Search for the strain along [110] under uniaxial stress that gives BaTiO3 (cubic perovskite) a target volume per atom

The question is at which strain along [110] under uniaxial stress the volume per atom of BaTiO3 (cubic perovskite) reaches 12.87 Å³, within 0.01 Å³. Calculations with PBE in the unnamed plane-wave code answer it. The set of accessible settings is limited to -2.4, -1.6, -0.8 and 0 %.

The search starts at 0 %. The result is 12.99 Å³.

Status: the value is too high. Known relation: stretching a crystal usually gives it more volume. Next setting: -0.8 %. Result: 12.93 Å³.

By a straight line through the last two points, the target lies near -1.60 %. -1.6 % is the nearest setting available. It yields 12.87 Å³.

The target of 12.87 Å³ is met within the tolerance. The search stops here.

All runs from this protocol are collected in the following table. They appear in the order of execution.

| strain (%) | volume per atom (Å³) |
|---|---|
| 0 | 12.99 |
| -0.8 | 12.93 |
| -1.6 | 12.87 |